**Search among crystals of space group Fm-3m for a crystal with a given mean nearest-neighbour distance**

Calculations with PET-MAD-S 1.6 in UPET were run on one candidate at a time to find which of 12 crystals of space group Fm-3m had a mean nearest-neighbour distance of 2.8094 Å, within 0.0600 Å. The candidates and their known mean atomic mass were as follows.

| candidate | mean atomic mass (u) |
|---|---|
| Rb3Bi | 116.35 |
| Li3Bi | 57.45 |
| Ca3In | 58.76 |
| Li3Cd | 33.31 |
| Rb2AgBiF6 | 60.18 |
| K3Bi | 81.57 |
| Na3Bi | 69.49 |
| Cs2LaTlCl6 | 82.18 |
| Rb2GaAuH6 | 44.37 |
| K3InCl6 | 44.48 |
| K2TaCl6 | 52.43 |
| Rb2KScH6 | 26.10 |

For crystals of space group Fm-3m, earlier results indicated that mean nearest-neighbour distance mostly rose with mean atomic mass, with a higher mean atomic mass giving a larger mean nearest-neighbour distance. Candidates were chosen accordingly.

1. Cs2LaTlCl6 was calculated first and gave 3.0586 Å.
2. Being too high, the value called for a crystal with a lower mean atomic mass. Na3Bi, at 69.49 u, was chosen and gave 3.2886 Å.
3. Contrary to the rule of thumb, Na3Bi moved the result away from the target. This showed that mean atomic mass alone did not decide the outcome, and the search went on. To bring the value down toward the target, K3InCl6 was taken next for its lower mean atomic mass of 44.48 u. The result was 2.8128 Å.

Its result lay close enough to the target of 2.8094 Å, so this was the crystal that was looked for.